Which of the crystals of the CsCl type has the density we need

To find which of 9 crystals of the CsCl type has a density within 0.2 g/cm³ of 7.1 g/cm³, I calculated the candidates in turn with WC, using SIESTA 5.4.2.

Here are the candidates with their mean atomic mass, which I had beforehand:

\begin{tabular}{lr}
\hline
candidate & mean atomic mass (u) \\
\hline
TiRu & 74.47 \\
MgPd & 65.36 \\
ZrRu & 96.15 \\
HfRu & 139.78 \\
YAg & 98.39 \\
YMg & 56.61 \\
NbRu & 96.99 \\
CaPd & 73.25 \\
VMn & 52.94 \\
\hline
\end{tabular}

Earlier results for crystals of the CsCl type show that those with a higher mean atomic mass mostly have a higher density, so I used that to guide my choice.

First up was ZrRu, at 9.4 g/cm³. That was too high. I tried TiRu next, with a mean atomic mass of 74.47 u, which is lower, and found 8.7 g/cm³. Too high. Next I took YMg, whose mean atomic mass is lower (56.61 u), and got 3.5 g/cm³. A straight line through the last two results puts the target at a mean atomic mass of about 68.97 u. Of the crystals left, MgPd comes nearest (65.36 u), and it gave 6.9 g/cm³. That makes this the crystal I was after, matching 7.1 g/cm³ closely enough.